Adjusting biaxial strain in the (001) plane to set the density of ZrTiPb2O6 (I4/m)

Calculations with PBE in SIESTA 5.4.2 were used to find the biaxial strain in the (001) plane at which the density of ZrTiPb2O6 (I4/m) came to 7.73 g/cm³, to within 0.02 g/cm³. Runs were available for -1.5, 0, +1.5 and +3 %, and only for these.

A first run was made at 0 %. It gave 8.02 g/cm³. +1.5 % was run next and gave 7.87 g/cm³. It lay on the side indicated by physics, since stretching a crystal usually lowers its density and the value so far had been too high.

A linear estimate from the last two runs put the target at about +2.9 %. The run was made at +3 %, the closest setting available, and gave 7.72 g/cm³. This was within the tolerance, and the search ended after three runs.